The task is to find, among 8 crystals that contain cadmium, a crystal whose band gap is 2.47 eV to within 0.10 eV. Candidates are computed one by one with rev-vdW-DF2 in VASP 6.6.1. We take the structures as relaxed with PBEsol, a separate method from the one behind the tabulated values.

The candidates and their known mean atomic masses are as follows.

| candidate | structure | mean atomic mass (u) |
|---|---|---|
| HfTiCd2O6 | R3 | 54.72 |
| BaCdF4 | R-3m | 54.29 |
| MgHf2CdFe4Re4 | P1 | 121.83 |
| Zn3CdTe4 | Pm | 102.37 |
| Mg2ZnCdTe4 | Pm | 92.10 |
| SrGa2CdPd | P4/nmm | 89.18 |
| CdSiSb2 | P4/mmm | 96.00 |
| Cd3BN3 | P4/mmm | 55.72 |

Among crystals that contain cadmium, a higher mean atomic mass has mostly gone together with a smaller band gap in earlier results, and we use this to choose.

Our first choice is BaCdF4. Its band gap is 3.83 eV. Too high. The next candidate, SrGa2CdPd, has a higher mean atomic mass (89.18 u) and gives 0.00 eV. The result lies below the target. We therefore move to HfTiCd2O6, with a lower mean atomic mass of 54.72 u, and obtain 2.51 eV. This result is within the tolerance of the target value, so the search stops, having needed three runs.